**Setting the mean nearest-neighbour distance of Mn3Ga2Co6Ge (P-3m1) by adjusting the strain along [11-20] under uniaxial stress**

Problem: find the strain along [11-20] under uniaxial stress for which the mean nearest-neighbour distance of Mn3Ga2Co6Ge (P-3m1) is 2.4590 Å, within 0.0020 Å. Method: calculations with PBE, carried out in VASP. Keep in mind that the crystal can be computed at -4.5, -3, -1.5 and 0 % only.

Starting at -4.5 %, we obtain 2.4262 Å. It is known that stretching a crystal usually moves its atoms apart. Since the value so far is too low, this points the search toward -1.5 %, and that setting gives 2.4522 Å. The last step went the right way but not far enough, so the next run is at 0 %, further on. It gives 2.4598 Å. The search is therefore complete after three runs, with the result within the tolerance.